The target is a volume per atom of 13.33 Å³ for LaNbO4 (C2/c), within 0.03 Å³. To find the biaxial strain in the (001) plane that gives it, runs with PBEsol in VASP were made. For this search, the permitted settings are -1.5, 0, +1.5 and +3 % and no others.

A first run at 0 % results in 13.55 Å³.

Because stretching a crystal usually gives it more volume, a value that is too high calls for a move toward −1.5 %. The run there gives 13.33 Å³. The target of 13.33 Å³ is met within the tolerance, and no further runs are needed.